A crystal with the wanted shear modulus, picked from crystals of space group Pmm2

Which of these 12 crystals of space group Pmm2 has a shear modulus of 63.10 GPa, give or take 5.00 GPa? We work through them one by one with LDA runs in VASP 6.6.1. Below is the formation energy per candidate, as found in earlier calculations.

| candidate | formation energy (eV/atom) |
|---|---|
| TaNbN2 | -1.58 |
| AlGaIn2Sb2As2 | -0.16 |
| AlGaIn2SbAs3 | -0.23 |
| SrZr2PbO6 | -3.25 |
| Al2Ga2PN3 | -0.89 |
| NaLaTi2O6 | -3.46 |
| BaZr2PbO6 | -3.26 |
| Cd4Te3S | -0.42 |
| LiInTeO | -1.07 |
| MgZn2CdO4 | -1.89 |
| YSc2InN4 | -1.64 |
| AlGa3SbAs3 | -0.26 |

Earlier results for crystals of space group Pmm2 show that those with a higher formation energy mostly have a lower shear modulus, which helps pick the next candidate.

AlGa3SbAs3 goes first and gives 40.23 GPa. Too low, so we chose Cd4Te3S, with a lower formation energy of -0.42 eV/atom. It gives 15.68 GPa. The result for Cd4Te3S goes against the guide, so there is more at play than formation energy. We keep going. To bring the result up, the search picks a crystal with a lower formation energy: LiInTeO (-1.07 eV/atom). It gives 13.14 GPa. Not what the rule of thumb predicted: LiInTeO is further off. Formation energy isn't everything here. On to the next. Since the result lies below the target, I pick MgZn2CdO4, whose formation energy is lower at -1.89 eV/atom. It gives 34.07 GPa. Linear estimate: a formation energy of about -3.03 eV/atom. The nearest remaining candidate is SrZr2PbO6 at -3.25 eV/atom, which gives 63.31 GPa. That settles it: this is the crystal we were looking for.